Screening crystals that contain oxygen for a target volume per atom

The aim here is to find which of 13 crystals that contain oxygen has a volume per atom of 12.97 Å³ within 0.10 Å³, calculating the volume per atom with SevenNet-l3i5 in SevenNet for one candidate at a time.

The following table gives the known mean atomic mass of each candidate.

| candidate | structure | mean atomic mass (u) |
|---|---|---|
| ScAuO3 | C2/c | 58.0 |
| ZnHgO2 | Cmmm | 74.5 |
| Sr3CaSc2Ru2O12 | R3 | 39.3 |
| LiNbO3 | R-3c | 29.6 |
| ScTaO4 | I-4m2 | 48.3 |
| Ba2TiTaO6 | P4/mmm | 59.9 |
| CuSnO2 | P4/nmm | 53.6 |
| Sr2MgMoO6 | Fm-3m | 39.1 |
| BaSrCu4O4 | I-4m2 | 54.3 |
| InCuO2 | R3m | 52.6 |
| TaFePb4O8 | Cmmm | 85.3 |
| LiTaGeO5 | C2/c | 42.6 |
| RbLaTa2O7 | P4/mmm | 63.5 |

Earlier results for crystals that contain oxygen show that those with a higher mean atomic mass mostly have a larger volume per atom, and this guided the choice of candidates.

1. For ScTaO4, the first candidate, the calculated volume per atom is 13.54 Å³.
2. Since the result lies above the target, the next candidate has a lower mean atomic mass. It is LiTaGeO5, at 42.6 u, and it gives 13.00 Å³.

This crystal meets the target within the tolerance and ends the search.